Using VASP and PBE, we look for the biaxial strain in the (001) plane at which the calculated volume per atom of InAg2 (Cm) equals 19.36 Å³, allowing a deviation of 0.04 Å³. Keep in mind that runs are available only at -2.4, -1.2, 0, +1.2 and +2.4 %, so the answer has to be one of these values.

A first run at +1.2 % gives a value of 19.96 Å³. Since the value is too high and stretching a crystal usually gives it more volume, there is no need to test settings on the other side. The next run, at −1.2 %, produces 19.53 Å³.

A linear estimate from the last two runs puts the target at roughly −2.1 %. The nearest setting available is −2.4 %, which gives 19.33 Å³. This result is within the tolerance, which completes the search.